**Films that contain arsenic: selection by ionisation energy**

For 11 films that contain arsenic, the question is which one reaches an ionisation energy of 4.88 eV within 0.04 eV. One candidate after another is calculated with PBEsol, using VASP. Each candidate's band gap, from earlier calculations, appears in the table below.

```
candidate            crystal structure                    film  band gap (eV)
Al3In2AsP4(100)                   Imm2                   8.0 Å           1.31
Al2Ga4Sb3As3(11-20)                  –  8 Å, Sb at the surface           0.43
Ga2AsP(010)                         Cm                  17.6 Å           1.11
Al3SbAsP(010)                       Cm                   4.1 Å           1.76
Ca2Si2As3Br3(010)                   Cm                   6.2 Å           1.37
GaInAs2(100)                    Pmn2_1                   4.2 Å           1.53
AlGa3In2As6(10-10)                P31m                  18.4 Å           0.68
In2AsN(11-20)                     P3m1                   5.8 Å           0.35
AlBAsN(11-20)                      R3m                   9.8 Å           0.64
Ga2AsN(11-20)                     P3m1                   3.6 Å           2.06
Sr2ZnAsP(100)                   Cmc2_1                   6.3 Å           0.26
```

For films that contain arsenic, earlier results indicate that the ionisation energy is mostly higher where the band gap is larger. This trend guides the choice.

1. Calculation begins with Al3In2AsP4(100), which gives 5.55 eV.
2. Since the result exceeds the target, the next candidate is AlBAsN(11-20), with a smaller band gap of 0.64 eV. Its result is 4.71 eV.
3. The last two results, on a straight line, point to a band gap near 0.78 eV. Among the candidates not yet calculated, AlGa3In2As6(10-10) (0.68 eV) lies nearest and gives 4.87 eV.

The target is met by AlGa3In2As6(10-10), which gives 4.87 eV. In total, three runs were needed.